At which pressure does the electronic permittivity of Mg3ZnO4 (Pm-3m) come to 3.57, within 0.01? I answered this with PBEsol calculations in VASP 6.6.1. The available settings are 0, 5, 10, 15 and 20 GPa. No runs are possible between or beyond these values.

My first run was at 0 GPa. It gave 3.71. The first run, made at the limit of the available settings, produced a value that was too high. All remaining candidates therefore lay on one side of it, and of these I took 10 GPa, which gave 3.61.

A straight line through the last two runs reaches the target at about 14.0 GPa. The nearest setting available is 15 GPa, and it gave 3.58. Since this lies within the tolerance, no further runs were needed. The search took three runs in total.